A Debye temperature of 362.58 K, to within 10.00 K, is the aim of a search among 15 crystals that contain silicon. Candidates are calculated one at a time with SevenNet-l3i5 in SevenNet. Values of the mean atomic mass are known for all candidates and are summarised below.

```
candidate       structure  mean atomic mass (u)
SiGeO4               Cmmm                    27
Hf2SiGeO8             I-4                    49
Zr2HfSiO8            Cmmm                    43
HfSi5Ge6               C2                    63
Co3Ni5Si8              Pm                    43
Hf3Si2Ge2SnO16         C2                    46
Sc2HfSiO7              Cm                    37
CrWSi4               C2/m                    58
Ni3IrSi4           Pmc2_1                    60
Hf6CoNi3Si6            Cm                    92
Si6Ge5Sn             P31m                    54
Cd2Si2Sb3As            C2                    90
Si16GeC3               P1                    28
Fe2SiGe3             I4mm                    60
WSiGe                  Cm                    95
```

Earlier results for crystals that contain silicon show that a higher mean atomic mass mostly goes with a lower Debye temperature. This is used to guide the choice.

The search starts with Zr2HfSiO8, giving 596.95 K. As the value is too high, HfSi5Ge6 is calculated next, its mean atomic mass being higher at 63 u. The result is 250.80 K. A mean atomic mass of about 57 u is estimated for the target by a straight line through the last two points. CrWSi4, with 58 u, comes nearest and yields 473.48 K. The result exceeds the target, and a candidate with a higher mean atomic mass is therefore chosen, namely Ni3IrSi4 (60 u). It yields 362.56 K. This crystal matches the target of 362.58 K, and the search is stopped.